This search asks which biaxial strain in the (0001) plane gives V2AlC (P6_3/mmc) a density of 4.840 g/cm³, with a tolerance of 0.010 g/cm³. The answer comes from a series of calculations with PBEsol in GPAW. Only -2, -1, 0, +1 and +2 % are available as settings for the runs, and any answer must be chosen from among them.

At 0 %, the starting point of the search, the result is 4.968 g/cm³. Since the result so far is too high and since stretching a crystal usually lowers its density, the sensible next step is +1 %. Running it gives 4.902 g/cm³. Using a straight line through the last two points, we estimate that the target lies at about +1.9 %. The run at +2 %, the nearest available setting, yields 4.839 g/cm³. That result is close enough to the target, 4.840 g/cm³, and the search ends after three runs.

It helps to see the runs side by side, so the table that follows collects them in the order we ran them.

```
strain (%)	density (g/cm³)
0	4.968
1	4.902
2	4.839
```